## Screening of crystals of space group I2_12_12_1 that contain carbon for volume per atom

Calculations with PBEsol in VASP 6.6.1, made for one candidate at a time, are used to identify which of 9 crystals of space group I2_12_12_1 that contain carbon has a volume per atom of 20.83 Å³, within 0.40 Å³. Listed below is the mean atomic mass of each candidate, known before the search.

| candidate | mean atomic mass (u) |
|---|---|
| CdCO | 46.8 |
| Si2GeC | 35.2 |
| GeSn2C | 80.5 |
| MgZnC2N4 | 21.2 |
| BeSiCO | 16.3 |
| SiC | 20.0 |
| MgSnSeC | 58.5 |
| SiGePbC | 80.0 |
| ZnGeSeC | 57.2 |

Previous results show a trend within crystals of space group I2_12_12_1 that contain carbon: a higher mean atomic mass mostly goes with a larger volume per atom. The search uses this to choose. Calculation begins with Si2GeC, which gives 15.23 Å³. The value is below the target. Moving to a higher mean atomic mass, the search turns to SiGePbC (80.0 u), which gives 18.89 Å³. A higher mean atomic mass is needed after this low result, and GeSn2C, at 80.5 u, is calculated next, giving 20.97 Å³. This crystal is therefore the one sought, and the search ends.